Using SevenNet-l3i5 in SevenNet 0.13.0, we calculate the elastic constant C44 of 13 crystals of three elements one at a time until one reaches 13.2 GPa, within 3.0 GPa. Earlier calculations provide the mean nearest-neighbour distance for all of the candidates, summarised in the table that follows.

```json
[
  {"candidate": "ZrCrN2 (P-6)", "mean nearest-neighbour distance (Å)": 2.06},
  {"candidate": "NiCu2Ir (P4mm)", "mean nearest-neighbour distance (Å)": 2.53},
  {"candidate": "Co2Ni2Pt (R3m)", "mean nearest-neighbour distance (Å)": 2.48},
  {"candidate": "MoSiC2 (P6_3mc)", "mean nearest-neighbour distance (Å)": 1.92},
  {"candidate": "Zn5CuO6 (P-4m2)", "mean nearest-neighbour distance (Å)": 2.00},
  {"candidate": "NbAlN2 (P-6)", "mean nearest-neighbour distance (Å)": 2.03},
  {"candidate": "Cs2Pb3Bi (R-3m)", "mean nearest-neighbour distance (Å)": 3.65},
  {"candidate": "Rb2Pb3Bi (R-3m)", "mean nearest-neighbour distance (Å)": 3.59},
  {"candidate": "CdPtPb (P4/nmm)", "mean nearest-neighbour distance (Å)": 2.88},
  {"candidate": "Mo4P2C (P-62m)", "mean nearest-neighbour distance (Å)": 2.23},
  {"candidate": "ScInO3 (P3m1)", "mean nearest-neighbour distance (Å)": 2.14},
  {"candidate": "Al5GaN6 (R3)", "mean nearest-neighbour distance (Å)": 1.91},
  {"candidate": "KYF4 (R-3m)", "mean nearest-neighbour distance (Å)": 2.33}
]
```

Earlier results give a useful pointer here: among crystals of three elements, those with a larger mean nearest-neighbour distance tend, in most cases, to have a lower elastic constant C44.

We begin with NiCu2Ir, for which the calculation gives 84.8 GPa. Being above the target, this result leads us to Cs2Pb3Bi, which has a larger mean nearest-neighbour distance of 3.65 Å. The calculation returns 6.7 GPa. Fitting a straight line to the last two results places the target at a mean nearest-neighbour distance of about 3.56 Å. Among those left, Rb2Pb3Bi with 3.59 Å comes closest, and the calculation returns 5.7 GPa. The result for Rb2Pb3Bi moved away from the target, against the rule of thumb, so the mean nearest-neighbour distance is evidently not all that matters. The search continues. Being below the target, this result leads us to CdPtPb, which has a smaller mean nearest-neighbour distance of 2.88 Å. The calculation returns 15.2 GPa. At 15.2 GPa, CdPtPb satisfies the target, so the search stops here.